Question: which of 10 crystals of space group I-4m2 reaches a formation energy of -0.41 eV/atom, within 0.10 eV/atom? I compute candidates one by one using LDA in VASP 6.6.1.

The table below lists the volume per atom of every candidate, taken from earlier calculations.

```
candidate   volume per atom (Å³)
AlIn6P7                   24.078
Si5Sn                     21.911
InGeSbTe4                 29.489
CaMoSe2Cl                 25.155
Ga2InSb2As                27.688
Sc2GeS4                   19.434
HfSiGeSnO8                10.867
In5SbAs2P2                27.538
AlIn6Sb7                  32.956
HfNbGe2O8                 11.381
```

Earlier results for crystals of space group I-4m2 show that those with a larger volume per atom mostly have a higher formation energy. I use this to guide the choice.

I start with HfSiGeSnO8, which gives -2.77 eV/atom.

The result is below the target. Next is In5SbAs2P2, whose volume per atom is larger at 27.538 Å³. It gives -0.16 eV/atom.

A linear estimate places the target at about 25.941 Å³ in volume per atom. Among the remaining crystals, CaMoSe2Cl (25.155 Å³) is nearest. Its result is -0.94 eV/atom.

After three runs, I find no untried candidate with a volume per atom between 25.155 Å³ and 27.538 Å³, which is the range where the results so far and the search rule place the wanted crystal. The closest result was that of In5SbAs2P2, at -0.16 eV/atom.